### Search among crystals that contain cadmium by elastic constant C13

Calculations with MACE-MPA-0 in MACE, done for one candidate at a time, are used to find which of 11 crystals that contain cadmium has an elastic constant C13 of 81.4 GPa, within 2.0 GPa. Known values of mean nearest-neighbour distance, from earlier calculations, are collected in the table below for all candidates.

| candidate | structure | mean nearest-neighbour distance (Å) |
|---|---|---|
| HfCdB2O6 | R-3 | 1.5553 |
| Cs2Cd3SeN2 | P6/mmm | 2.6169 |
| Ga3InCd2O8 | R-3m | 2.0690 |
| ScInCdO4 | R3m | 2.1388 |
| Cd2SiGeO6 | R3 | 1.9125 |
| TiCdSO2 | P4/mmm | 2.1916 |
| SrCd2P2 | P-3m1 | 2.7600 |
| MgCd2Cu3O6 | P3m1 | 2.0222 |
| Cd4Bi2O | I4/mmm | 2.5638 |
| CdCu2SiO4 | P-3m1 | 1.9041 |
| CdGeP2 | I-42d | 2.4196 |

In earlier results for crystals that contain cadmium, those with a larger mean nearest-neighbour distance were mostly the ones with a lower elastic constant C13. This is used to pick the next candidate.

1. First comes Cd4Bi2O, whose elastic constant C13 comes out as 54.4 GPa.
2. Since the result is too low, the next candidate has a smaller mean nearest-neighbour distance. ScInCdO4, with 2.1388 Å, gives 80.6 GPa.

Since the result falls within the tolerance of the target, this crystal is the answer and the search ends.